# Search among crystals that contain cadmium for a crystal with a prescribed effective hole mass

We sought which of 10 crystals that contain cadmium has an effective hole mass of 0.11 mₑ, within 0.01 mₑ, calculating the effective hole mass one candidate at a time with r2SCAN in VASP. For each candidate, the table below gives the minimum direct gap obtained in earlier calculations.

| candidate | structure | minimum direct gap (eV) |
|---|---|---|
| MgZrCdGeO6 | R3 | 3.8 |
| Zn3CdSe3S | R3m | 1.7 |
| Zn2Cd2TeSeS2 | Amm2 | 1.1 |
| Sc2CdS4 | spinel | 1.4 |
| Mg6CdTe4Se3 | R3m | 1.8 |
| Mg4CdTe5 | R3m | 2.2 |
| Zn2Cd3HgTe6 | Cm | 0.8 |
| Cd2SiGeAs4 | I-4 | 0.6 |
| Mg2ZnCdSe4 | Cm | 2.0 |
| ZnCd4Se5 | I-4m2 | 1.1 |

Since earlier results for crystals that contain cadmium show that a larger minimum direct gap mostly goes with a larger effective hole mass, the candidates are chosen with this in mind. Calculated first, Zn2Cd3HgTe6 has an effective hole mass of 0.20 mₑ. Being too high, this led us to a candidate with a smaller minimum direct gap, namely Cd2SiGeAs4 (0.6 eV), for which the calculation gives 0.10 mₑ. With this result, the search has found the crystal it was looking for, after two runs.